I want to know at what thickness of a film with (100) faces the net spin moment per atom of CsMnP (P4/nmm) comes to 0.83 μB, within 0.01 μB, and I determine this from PBEsol calculations run in VASP. Only the following settings can be run: 3.8, 5.7, 7.6 and 9.5 Å.

My first setting was 3.8 Å, which gives 0.92 μB. The first run was at the end of the setting range, and its value was too high. With only one direction left, I moved to 7.6 Å, which gave 0.73 μB. Since the target falls between the values at 3.8 Å and 7.6 Å, I chose 5.7 Å, which lies between them, and got 0.83 μB. That is close enough. The answer is 5.7 Å, with 0.83 μB, found in three runs.

The complete run log, in order of execution, is as follows.

\begin{tabular}{lr}
\hline
thickness (Å) & net moment per atom (μB) \\
\hline
3.8 & 0.92 \\
7.6 & 0.73 \\
5.7 & 0.83 \\
\hline
\end{tabular}